### Adjusting pressure to obtain a given isotopically pure lattice thermal conductivity at 300 K for Li2S (antifluorite)

At which pressure does the isotopically pure lattice thermal conductivity at 300 K of Li2S (antifluorite) reach 19 W/(m K), within 1 W/(m K)? Calculations with PET-OMAD-S in UPET 0.3.1 are used to answer this. Calculations are available at 0, 1.5, 3 and 6 GPa and at no other settings.

Starting at 1.5 GPa gives a value of 16 W/(m K). The value falls short of the target, but one run alone does not reveal which way the setting should change. A second run at 3 GPa gives 19 W/(m K). That is close enough to the target of 19 W/(m K), so no further run is needed.